**Finding a crystal with the wanted volume per atom among crystals of space group I4/mmm that contain oxygen**

I looked for a crystal among 9 crystals of space group I4/mmm that contain oxygen with a volume per atom of 10.9 Å³, give or take 0.2 Å³. Each candidate was calculated in turn with rigid-ion Morse in LAMMPS 22 Jul 2025.

Known mean atomic mass of the candidates:

| candidate | mean atomic mass (u) |
|---|---|
| Mg3ZnO4 | 25 |
| Ba2GeO4 | 59 |
| Mg4ZnO5 | 24 |
| Mg2SiO4 | 20 |
| Sr2SnO4 | 51 |
| BaSrZrSnO6 | 53 |
| Ca2ZrO4 | 34 |
| Ba3Sc2O6 | 54 |
| Ba3Sn2O7 | 63 |

I chose the next candidate using a trend from earlier results for crystals of space group I4/mmm that contain oxygen: where the mean atomic mass is higher, the volume per atom is mostly larger as well.

First candidate: Sr2SnO4, with 15.0 Å³. Since the result is above the target, I picked Mg3ZnO4, with a lower mean atomic mass of 25 u. Its result is 9.4 Å³. From a linear estimate over the last two runs, the mean atomic mass should be about 32 u. The closest remaining candidate is Ca2ZrO4 at 34 u, which gives 14.6 Å³. After three runs, the search ends without a match. Going by the results so far and the rule I used to pick candidates, the crystal I am after should have a mean atomic mass between 25 u and 34 u, but none of the untried candidates falls in that range. The closest I got was Mg3ZnO4, at 9.4 Å³.